Setting share of Pt replaced by Pd for a target band gap in Pt3SeS5 (single layer)

This entry seeks the share of Pt replaced by Pd at which Pt3SeS5 (single layer) has a band gap of 1.280 eV. A deviation of 0.030 eV is accepted. The runs use PBE in CP2K. Each run must use one of the settings 0, 33.3, 66.7 and 100 %.

At 0 % the result is 1.715 eV. The first setting tried was the outermost one available. The value it produced was too high. Only one direction is left open. The next run uses 33.3 % and returns 1.389 eV. The direction was right, the step too short. A run at 100 % goes further. The result is 1.192 eV. A straight line through the two latest points reaches the target at roughly 70 %. The setting 66.7 % comes closest. The run there gives 1.274 eV. This value counts as a match for the target of 1.280 eV. The search ends here.

The table below lists all runs in the order in which they were made.

```
share replaced (%)  band gap (eV)
0                           1.715
33.3                        1.389
100                         1.192
66.7                        1.274
```